Finding a crystal with a given band gap among crystals that contain barium

We had 10 crystals that contain barium and wanted one with a band gap of 1.47 eV, give or take 0.10 eV. Each candidate took its own LDA (VWN) calculation in FLEUR, one after the other. All the crystal structures had been relaxed beforehand with PBEsol, and those were the structures the calculations used.

We already had the mean atomic mass for each candidate, as the table below shows.

```
candidate,structure,mean atomic mass (u)
BaRu2P2,I4/mmm,80.3
BaAuBi,P6_3/mmc,181.1
BaSr3Br2N2,Pm,73.5
Ba2BrN,R-3m,92.1
Ba2BiPO6,Fm-3m,61.1
BaSrZnWO6,F-43m,57.0
BaScGeH,P-6m2,64.0
BaS,rock salt,84.7
BaBrF,P4/nmm,78.7
BaPd2Sb2,P4/mmm,118.7
```

For crystals that contain barium, earlier results suggested that when the mean atomic mass was higher, the band gap was mostly smaller. That steered the choice.

Our first calculation was for BaSrZnWO6 and gave a band gap of 2.88 eV. To bring the value down, the next pick had a higher mean atomic mass. It was Ba2BrN, whose mean atomic mass was 92.1 u, and the result was 0.90 eV. From the last two results, a straight line gave about 82.0 u as the mean atomic mass to aim for. Among the remaining crystals BaRu2P2 was closest, at 80.3 u, and it gave 0.00 eV. BaRu2P2 broke the rule of thumb and moved away from the target, so more than mean atomic mass was at play. The search went on. With the result below the target, we chose Ba2BiPO6, which had a lower mean atomic mass at 61.1 u, and got 2.64 eV. The linear estimate from the last two results gave a mean atomic mass of about 69.6 u for the target. Nearest among the rest was BaSr3Br2N2, at 73.5 u, with a result of 1.49 eV. That matched 1.47 eV, which made this the crystal we had been after.